# Finding the biaxial strain in the (001) plane at which ZrHf3CN3 (Pmm2) reaches a target volume per atom

The volume per atom of ZrHf3CN3 (Pmm2) is to be brought to 11.66 Å³, within 0.02 Å³, by choosing the biaxial strain in the (001) plane. The calculations use VASP with PBEsol. Calculations can be done at -3, -2, -1 and 0 % and at no other setting.

The search begins at -1 %, with a result of 11.52 Å³.

It is known that stretching a crystal usually gives it more volume. With the current value too low, the search continues at 0 %, which yields 11.67 Å³.

With this value the target of 11.66 Å³ is met, and no further run is needed.

Interpolation between the runs places an exact value of 11.66 Å³ at about -0.07 %.